We search 9 crystals that contain gallium for a band gap of 1.2 eV, allowing a deviation of 0.1 eV. The calculations, one candidate at a time, use HSE06 in VASP.

We can use the mean atomic mass, which is already known for all candidates, and which the table below lists.

```
candidate    structure  mean atomic mass (u)
Zn2GaAgS4         Ama2                  54.6
Ga2Cu2TeS3          C2                  61.3
AlGaO3             R3c                  28.9
GaInAs2         P4/mmm                  83.6
Al3GaAg4S8          C2                  52.4
GaBAsP             R3m                  46.6
Ga2TeSe           Ima2                  86.5
GaAgHg2Se3S         Cm                 106.0
AlGa2InAs4        Amm2                  72.6
```

Since earlier results for crystals that contain gallium show that those with a higher mean atomic mass mostly have a smaller band gap, we let the mean atomic mass guide our choice. Our first choice is Ga2TeSe. Its band gap is 0.5 eV. Because the value is below the target, we look for a lower mean atomic mass and take AlGa2InAs4 (72.6 u). Its result is 1.2 eV. This matches the target of 1.2 eV, so the search stops after two runs.